# Finding the biaxial strain in the (001) plane at which Cu2ZnSnS4 (I-4) reaches a target minimum direct gap

Using the unnamed code with r2SCAN+SOC, runs at several settings were made to find the biaxial strain in the (001) plane at which the minimum direct gap of Cu2ZnSnS4 (I-4) is 0.370 eV, within 0.007 eV. Only the settings 0, +1.2, +2.4 and +3.6 % were available for the runs.

At 0 %, the first calculation gives 0.467 eV.

Run one used an end setting and came out too high. That leaves settings on one side only. Next is +1.2 %, which gives 0.415 eV.

From a linear estimate based on the last two runs, the target should be reached at about +2.2 %. Running at the nearest available setting, +2.4 %, gives 0.367 eV.

As this falls within the allowed deviation from 0.370 eV, the search stopped here, having taken three runs in total.